Calculations with PBE in VASP 6.6.1 serve to locate the strain along [001] under uniaxial stress at which Ti5CN4 (Immm) reaches a mean nearest-neighbour distance of 2.1222 Å, within 0.0009 Å. The available settings were limited to -2.4, -1.6, -0.8 and 0 %.

The search begins at -1.6 %, with a result of 2.1152 Å.

With the value too low, the choice of the next setting follows from the fact that stretching a crystal usually moves its atoms apart. It is -0.8 %, with a result of 2.1204 Å.

The last step went the right way but not far enough, so the next run is at 0 %, further on. It gives 2.1251 Å.

The search ends without a match. Settings -0.8 % and 0 % are neighbours and their results bracket 2.1222 Å, yet both fall outside the tolerance. Of the two, -0.8 % comes closest at 2.1204 Å. Linear interpolation puts the target at about -0.49 %.